## Strain along [010] under uniaxial stress required for a given volume per atom of Zn2Cd2HgS5 (Cm)

Calculations with Stillinger-Weber in LAMMPS are used to find the strain along [010] under uniaxial stress that brings the volume per atom of Zn2Cd2HgS5 (Cm) to 22.81 Å³ within 0.01 Å³. Only the following settings can be evaluated: -0.5, 0, +0.5 and +1 %.

An initial run is made at 0 % and gives 22.77 Å³. With the result too low, the next setting is chosen on the side indicated by physics: stretching a crystal usually gives it more volume. The run at +0.5 % returns 22.81 Å³. The result is close enough to the target, and the search stops after two runs.